We search among 10 crystals that contain zinc for one with an electronic permittivity of 5.48 within 0.10, computing one candidate after the other with PBEsol in the unnamed code.

Earlier calculations supply the band gap for all candidates. We list them in the table below.

```
candidate,structure,band gap (eV)
CaZnO2,P-4m2,1.3
Mg3ZnS4,P-43m,2.9
Mg2Zn2CdS5,Imm2,2.0
Mg2Zn2CdSe5,Imm2,1.4
Zn2SeS,Pmn2_1,1.5
Zr2TiZn3N6,P31m,1.7
ZnBeS2,R3m,2.7
ZnSe,P4_2/mnm,1.4
Mg2ZnC3N6,C2/m,2.9
SrZnO2,Cmcm,2.1
```

To choose candidates, we use a trend from earlier results: among crystals that contain zinc, a larger band gap mostly comes with a lower electronic permittivity.

1. The first candidate is Mg2ZnC3N6, and its electronic permittivity comes out as 3.90.
2. We need a smaller band gap and take SrZnO2, with 2.1 eV. It returns 4.30.
3. The value lies below the target, so the next candidate has a smaller band gap: Zr2TiZn3N6 at 1.7 eV, giving 9.70.
4. A straight line through the last two results places the target at a band gap of about 2.0 eV. Among the remaining candidates, Mg2Zn2CdS5 comes nearest, with 2.0 eV, and gives 5.26.

To meet the target of 5.48, the wanted crystal should have a band gap between 1.7 eV and 2.0 eV, as the rule and the results so far indicate. No candidate that remains untried lies there. The search ends with Mg2Zn2CdS5 nearest, at 5.26.